### Solution sheet: pressure and the mean nearest-neighbour distance of MgPbSeS (R3m)

We look for the pressure that brings the mean nearest-neighbour distance of MgPbSeS (R3m) to 2.52 Å. A deviation of 0.01 Å is allowed. The method is PW91, in GPAW. Runs are possible only at 0, 2, 4 and 6 GPa.

We begin at 0 GPa and get 2.58 Å. So far the value is too high. Since pressure usually brings the atoms closer together, we move to 2 GPa. The result is 2.55 Å. From the last two runs, a straight line puts the target at about 4.0 GPa. The nearest setting is 4 GPa. There we get 2.52 Å. This meets the target 2.52 Å. No further runs are needed.